## Finding the biaxial strain in the (001) plane at which CoNi2PdSi4 (Pm) reaches a wanted volume per atom

We look for the biaxial strain in the (001) plane at which CoNi2PdSi4 (Pm) has a volume per atom of 12.71 Å³ (to within 0.04 Å³), using PET-MAD-S 1.6 in UPET. Runs can be performed at -3, -1.5, 0, +1.5 and +3 %, but not at any intermediate setting.

At 0 %, the first result is 12.52 Å³. The result so far is too low. Since stretching a crystal usually gives it more volume, we move to +1.5 %, which gives 12.71 Å³. That result meets the target of 12.71 Å³ within the tolerance, and we stop after two runs.